## Finding a target longitudinal speed of sound within crystals that contain tungsten

Goal: a longitudinal speed of sound of 5.1 km/s, with a tolerance of 0.1 km/s. Candidates: 16 crystals that contain tungsten. Method: PET-OMat-S in UPET, one crystal per run. Each candidate comes with a known mean atomic mass, as follows:

| candidate | mean atomic mass (u) |
|---|---|
| MgHgW2O8 (P2) | 60 |
| VWN2 (Imm2) | 66 |
| Ni5IrWMo (Amm2) | 96 |
| CoNiW2 (Pmmm) | 121 |
| Li2ZrWO6 (R3) | 38 |
| Hf2TaNbWC5 (Cm) | 87 |
| WMoSi2Ge2 (C2/m) | 80 |
| TaW4 (Fmmm) | 183 |
| W2MoSi6 (C222) | 70 |
| Nb2W2As3P5 (Cm) | 78 |
| TiNi2W (P4/mmm) | 87 |
| WMo2C3 (Cm) | 69 |
| TaW2CN2 (P3m1) | 98 |
| Ti2VWO8 (C2/m) | 38 |
| Al3Ru3W2 (P-6m2) | 94 |
| Nb4WCN4 (P3m1) | 62 |

In earlier results on crystals that contain tungsten, mean atomic masses and longitudinal speeds of sound mostly move in opposite directions: a higher mean atomic mass, a lower longitudinal speed of sound. That guides the choice. First up: Li2ZrWO6. Result: 6.3 km/s. To bring the value down, the next candidate has a higher mean atomic mass: Nb2W2As3P5 (78 u). It returns 5.8 km/s. Joining the last two results by a straight line points to a mean atomic mass of roughly 134 u. CoNiW2 lies nearest with 121 u and yields 5.0 km/s. Done in three runs: this crystal is the one that was looked for.